**SiO2 (P4_12_12): dependence of the mean nearest-neighbour distance on share of Si replaced by Ge**

The aim is to find the share of Si replaced by Ge at which the mean nearest-neighbour distance of SiO2 (P4_12_12) equals 1.691 Å to within 0.007 Å. Calculations were performed with r2SCAN in VASP 6.6.1. Calculations are available only at 0, 25, 50, 75 and 100 %.

A first run was made at 50 %. It gives 1.641 Å. The value is too low. To determine the direction of change, a second run at 100 % was made, which gives 1.749 Å.

A straight line through the last two runs reaches the target at about 73 %. The nearest available setting is 75 %, which gives 1.694 Å. With this result inside the tolerance, the search is complete. It required three runs.